### Finding the biaxial strain in the (0001) plane that gives CoTe (NiAs type) a chosen strain normal to the plane

For CoTe (NiAs type), we look for the biaxial strain in the (0001) plane at which the strain normal to the plane equals 1.549 % within 0.100 %. Each run uses r2SCAN+SOC in the unnamed plane-wave code. The calculations cover only the settings -1.5, -0.75, +0.75 and +1.5 %.

The first run, at +0.75 %, gives -0.643 %.

The value so far is too low. Since a crystal that is stretched in a plane usually gets thinner across it, the next run moves to -1.5 %, which gives 1.492 %.

That meets the target: at -1.5 % the value is 1.492 %, after two runs.